# Screening films with (11-20) faces for a chosen surface energy

This search covers 12 films with (11-20) faces. The target is a surface energy of 1.8 J/m², within 0.1 J/m², and each candidate gets its own MACE-MPA-0 run in MACE 0.3.16.

Here is the mean nearest-neighbour distance of each candidate, taken from earlier calculations.

| candidate | crystal structure | film | mean nearest-neighbour distance (Å) |
|---|---|---|---|
| MoC(11-20) | WC type | 5.8 Å | 2.100 |
| Cd5Se2S3(11-20) | R3m | 6.4 Å | 2.548 |
| In5Sb3AsP(11-20) | R3m | 4.5 Å | 2.676 |
| RbYS2(11-20) | R-3m | 8.2 Å | 2.810 |
| CoAg(11-20) | WC type | 9.5 Å | 2.490 |
| ZrTaC2(11-20) | R-3m | 4.8 Å | 2.207 |
| ZrRuN2(11-20) | R-3m | 6.6 Å | 2.066 |
| Ti2C(11-20) | R-3m | 4.6 Å | 2.037 |
| In2SbAs(11-20) | P3m1 | 6.8 Å | 2.688 |
| CoCu(11-20) | WC type | 6.2 Å | 2.399 |
| ZnS(11-20) | wurtzite | 5.8 Å | 2.300 |
| TiAlN2(11-20) | R-3m | 4.3 Å | 2.046 |

Earlier results for films with (11-20) faces show that a larger mean nearest-neighbour distance mostly goes with a lower surface energy. This guides the choice.

The search begins with MoC(11-20). The result is 3.1 J/m². Too high. Next is CoCu(11-20), whose mean nearest-neighbour distance is larger, at 2.399 Å. The result is 1.8 J/m². This crystal is the one we were looking for.